Using LDA in the unnamed code, I searched for the share of Bi replaced by As at which Bi3Sb3Te5Se4 (single layer) has a lattice parameter b of 20.742 Å, to within 0.040 Å. The available runs cover 0, 33.3, 66.7 and 100 % and nothing in between.

The first run, at 33.3 %, gives 21.332 Å. The value is too high. With a single run I cannot tell the direction, so I make a second run at 0 %, which gives 21.575 Å. That moved away from the target. I switch to 66.7 %, on the other side, and get 21.059 Å. That moved toward the target without reaching it. Next is 100 %, further on, which gives 20.745 Å. This lies close enough to the target of 20.742 Å, and I stopped after four runs.